### A numerical search through films with (11-20) faces that contain sulfur for a wanted electron affinity

Using PySCF 2.15.1 with PBE, I determine which of 10 films with (11-20) faces that contain sulfur has an electron affinity of 3.63 eV, to within 0.02 eV, by calculating one candidate after another. The geometries had been relaxed with PBEsol before I ran these calculations.

Before starting, I collect the known band gap of each candidate from earlier calculations in a table.

```
candidate       crystal structure                    film  band gap (eV)
Cd2TeS(11-20)                P3m1                   8.7 Å          1.641
SnPbTeS(11-20)                R3m                   6.5 Å          0.340
Sn2TeS(11-20)                R-3m                   8.5 Å          0.665
CdHgS2(11-20)                 R3m                   4.1 Å          1.691
CdHgSeS(11-20)                  –  8 Å, Se at the surface          1.452
Cd2SeS(11-20)                   –  8 Å, Se at the surface          1.940
CdHgTeS(11-20)                  –  8 Å, Te at the surface          1.589
Pb2TeS(11-20)                P3m1                   4.3 Å          1.123
TlBiS2(11-20)                R-3m                   8.2 Å          1.436
CdS(11-20)               wurtzite                   6.2 Å          2.144
```

For films with (11-20) faces that contain sulfur, earlier results show the band gap and the electron affinity mostly rising together: a larger band gap, a larger electron affinity. I choose the candidates with this in mind.

For the first candidate, CdHgS2(11-20), the result is 4.05 eV. The last value is too high. I continue with Pb2TeS(11-20), whose band gap of 1.123 eV is smaller, and get 3.64 eV. The calculation for Pb2TeS(11-20) gives 3.64 eV, which meets the target of 3.63 eV. The search is finished after two runs.